Finding the biaxial strain in the (111) plane that sets the mean nearest-neighbour distance of ScS (rock salt)

This search looks for the biaxial strain in the (111) plane at which ScS (rock salt) has a mean nearest-neighbour distance of 2.5904 Å, within 0.0010 Å. Each run uses PBEsol in the unnamed plane-wave code. Runs are available only at 0, +1, +2 and +3 %.

The search starts at 0 %. The result is 2.5732 Å. The last result was too low. The next setting was chosen on the side indicated by a known effect. That effect is that stretching a crystal usually moves its atoms apart. With +1 %, the value is 2.5817 Å. A straight line through the last two runs reaches the target at about +2.0 %. The nearest available setting is +2 %. It gives 2.5903 Å. This is within the tolerance of the target, so the search stops.